Which of the crystals that contain hafnium has the volume per atom we are after?

We have 10 crystals that contain hafnium and want the one with a volume per atom of 21.251 Å³, allowing 0.200 Å³. The volume per atom is calculated with r2SCAN+D3(BJ) in VASP for one candidate at a time. The table below lists the mean atomic mass of each candidate, which is already known.

| candidate | mean atomic mass (u) |
|---|---|
| Hf4TiSnS12 (P-1) | 70.3 |
| ZrHf2TiSe6S2 (Cm) | 86.2 |
| Hf3Se5S (R3) | 106.9 |
| Hf2P3I3 (Pm) | 103.8 |
| Hf2W2SeS7 (Pm) | 85.7 |
| HfPtSnS6 (Cm) | 76.1 |
| ZrHfTiTe2Se4 (Cm) | 98.7 |
| HfSnS4 (P2/m) | 70.9 |
| HfS2 (P6_3/mmc) | 80.9 |
| HfWSe2S2 (P3m1) | 97.4 |

For crystals that contain hafnium, a higher mean atomic mass mostly goes with a larger volume per atom, according to earlier results. This helps us decide which candidate to try.

1. Starting with Hf2W2SeS7, we get a volume per atom of 20.074 Å³.
2. We need a higher result, which points to a higher mean atomic mass. HfWSe2S2, with 97.4 u, gives 21.168 Å³.

That is close enough to the target of 21.251 Å³, so the search ends with this crystal after two runs.